## A crystal with a target effective hole mass among crystals that contain tantalum

The question is which of 17 crystals that contain tantalum has an effective hole mass of 0.659 mₑ, within 0.070 mₑ. I calculated the effective hole mass one candidate at a time with r2SCAN in GPAW 26.7.0. Earlier calculations give the band gap of each candidate, listed in the table below.

```
candidate,band gap (eV)
TaCu3S4 (P-43m),2.09
TaVO5 (P2_1/m),1.87
TaCu3Se4 (I-42m),0.55
LuTa2AlO8 (P2),4.16
Na2TaNbS6 (R3),1.21
LaLuTa2O8 (P2),4.48
Ta3NbN4 (C2),0.66
Cs2TaAgS4 (Fddd),2.87
La2ScTaO7 (Cmmm),3.11
Na2TaO3 (C2/m),1.00
Sr2TaAlO6 (P4/mmm),1.44
Na2TaNbSe6 (R3),0.88
LuTaO4 (P-4m2),2.54
Ta2Pb3O8 (C2),3.45
Y2TaNbO8 (C2),4.14
YTaO4 (Cmmm),3.22
Rb2TaAgS4 (Fddd),2.83
```

For crystals that contain tantalum, earlier results show that those with a larger band gap mostly have a larger effective hole mass, so I used that to guide the choice. I started with Y2TaNbO8, which gives 1.829 mₑ. With the value too high, the next candidate is TaVO5, with a smaller band gap (1.87 eV). It yields 2.425 mₑ. That result for TaVO5 goes against the trend, so the band gap alone doesn't decide it. I continued from this point. Since the value is too high, the next choice is TaCu3Se4, whose band gap is smaller at 0.55 eV. The result is 0.680 mₑ. This is the one, and the search ends here.